Among 9 crystals of space group P-3m1, one with a bulk modulus of 76.21 GPa to within 5.00 GPa is sought. Candidates are calculated one after another, using PBE in VASP.

For each candidate, the volume per atom from earlier calculations is given in the following table.

\begin{tabular}{lr}
\hline
candidate & volume per atom (Å³) \\
\hline
AlInCu2O4 & 12.222 \\
BaCd2Sb2 & 33.521 \\
Li2MgAg3 & 16.961 \\
LaIn2N3 & 14.807 \\
ScAlIn2O4 & 13.490 \\
SiGe & 21.961 \\
Ti2MoN3 & 9.759 \\
NiPd & 13.384 \\
CdPb2Te3 & 33.086 \\
\hline
\end{tabular}

For crystals of space group P-3m1, earlier results indicate that the bulk modulus is mostly lower where the volume per atom is larger. This trend is used to select the next candidate. For the first candidate, Ti2MoN3, the bulk modulus comes out as 295.81 GPa. This is above the target, so a crystal with a larger volume per atom is taken next: BaCd2Sb2, with a volume per atom of 33.521 Å³. It gives 35.91 GPa. This is below the target, so a crystal with a smaller volume per atom is taken next: CdPb2Te3, with a volume per atom of 33.086 Å³. It gives 41.16 GPa. The result is too low. The next candidate therefore has a smaller volume per atom: SiGe, at 21.961 Å³, which gives 73.86 GPa. With this result the target of 76.21 GPa is met within the tolerance, and the search among the crystals ends here.